Locating the pressure at which Na2Li2TeSe3 (P3m1) reaches the wanted volume per atom

We look for the pressure that gives Na2Li2TeSe3 (P3m1) a volume per atom of 23.21 Å³, to within 0.07 Å³, using PBE in Quantum ESPRESSO 7.5. We can run the calculations only at 0, 0.5, 1 and 1.5 GPa.

First run at 0 GPa: 24.52 Å³. The value so far is too high. Since pressure lowers the volume per atom, the next run moves to 0.5 GPa, which gives 24.04 Å³. From the last two runs a straight line gives roughly 1.36 GPa. We take 1.5 GPa as the nearest setting. Result: 23.22 Å³. That lies close enough to 23.21 Å³, and the search ends after three runs.